## Finding the strain along [11-20] under uniaxial stress that gives SrMg2N2 (P-3m1) the wanted band gap

The aim here is to find the strain along [11-20] under uniaxial stress at which SrMg2N2 (P-3m1) has a band gap of 2.986 eV, within 0.003 eV. The calculations use HSE06@PBE in GPAW. These calculations start from structures that were relaxed with PBEsol beforehand. Keep in mind that results exist only at -1.6, -0.8, 0, +0.8 and +1.6 %.

The first run, at 0 %, gives 2.965 eV. That is too low, and one run doesn't show which way to go, so a second run follows at +1.6 %. It gives 2.907 eV. A straight line through the last two runs reaches the target at about -0.58 %. The nearest available setting is -0.8 %, which gives 2.987 eV. That is within the tolerance, so the search stops here.